**Mean nearest-neighbour distance of SiO2 (P3_221) tuned by pressure**

Goal: a mean nearest-neighbour distance of 1.613 Å (within 0.001 Å) for SiO2 (P3_221), to be reached by adjusting the pressure. All runs used PET-OMat-S in UPET. The runs were limited to 0, 4, 8 and 12 GPa. No other settings were possible.

The first run, at 0 GPa, gave 1.626 Å. Since the value was too high and pressure usually brings the atoms closer together, the setting was moved to 8 GPa. That run gave 1.617 Å.

From a straight line through the last two points, the target lay at about 11.6 GPa. At 12 GPa, the nearest available setting, the result was 1.613 Å. The search ended here, since the result was inside the tolerance. Total: three runs.